To identify which of 11 films with (11-20) faces had an ionisation energy of 8.13 eV within 0.10 eV, the candidates were calculated individually with HSE06@PBE in GPAW. The crystal structures had been relaxed beforehand with PBEsol.

Earlier calculations had already provided the band gap for each candidate, as shown below.

\begin{tabular}{lrrr}
\hline
candidate & crystal structure & film & band gap (eV) \\
\hline
AlInAs2(11-20) & R3m & 6.2 Å & 0.9 \\
Zn2TeS(11-20) & P3m1 & 8.1 Å & 2.9 \\
LiInS2(11-20) & – & 8 Å, S at the surface & 3.5 \\
ZnHgS2(11-20) & P3m1 & 3.9 Å & 3.2 \\
Li2TaNbO6(11-20) & R-3 & 5.2 Å & 5.3 \\
CdPbSeS(11-20) & R3m & 6.1 Å & 2.7 \\
Cs2PtC2(11-20) & P-3m1 & 8.4 Å & 1.5 \\
MgZnTe2(11-20) & P3m1 & 8.8 Å & 3.1 \\
SnPbTeSe(11-20) & R3m & 8.8 Å & 1.2 \\
La2SeO2(11-20) & P-3m1 & 8.1 Å & 3.3 \\
KYF4(11-20) & R-3m & 5.9 Å & 8.4 \\
\hline
\end{tabular}

Among films with (11-20) faces, a larger band gap had been found mostly to go with a higher ionisation energy in earlier results. The search made use of this trend.

Starting with MgZnTe2(11-20), the calculation gave 6.08 eV.

To raise the result, a candidate with a larger band gap was selected, namely Li2TaNbO6(11-20) (5.3 eV). It gave 8.10 eV.

The search concluded with Li2TaNbO6(11-20), whose value of 8.10 eV met the target.